From 13 crystals that contain indium, a crystal with a transverse speed of sound of 1.59 km/s, within 0.09 km/s, was sought. Each candidate was calculated individually with SevenNet-0 in SevenNet 0.13.0.

Known values of the mean atomic mass for all candidates were as follows.

| candidate | mean atomic mass (u) |
|---|---|
| ScInCu2O4 (P-3m1) | 43.86 |
| Lu3InO6 (Pm) | 73.57 |
| AlGa3InAs5 (Imm2) | 72.56 |
| AlInAu (half-Heusler) | 112.92 |
| YAlIn2O6 (R3) | 44.15 |
| AlIn5Sb6 (Cm) | 110.97 |
| Ba2NbInO6 (Amm2) | 57.84 |
| AlGaIn2Se6 (P-6m2) | 80.02 |
| Y2AlInO6 (R3) | 41.56 |
| Zr3AlIn2 (P4/mmm) | 88.38 |
| ScAlInBiO6 (R3) | 49.17 |
| Ga3InSb2AsP (Cm) | 84.18 |
| In2SiGeO7 (Cm) | 40.21 |

For crystals that contain indium, previous results indicated that a higher mean atomic mass was mostly accompanied by a lower transverse speed of sound. This trend was used to choose the next candidate.

For AlGa3InAs5, the first crystal calculated, the result was 2.24 km/s.

The result was too high, so a crystal with a higher mean atomic mass was chosen next: Zr3AlIn2, with a mean atomic mass of 88.38 u. It gave 1.70 km/s.

As the last result was too high, the search moved to a higher mean atomic mass and took AlIn5Sb6 (110.97 u), giving 1.56 km/s.

The target was reached with AlIn5Sb6, which gave 1.56 km/s after three runs in total.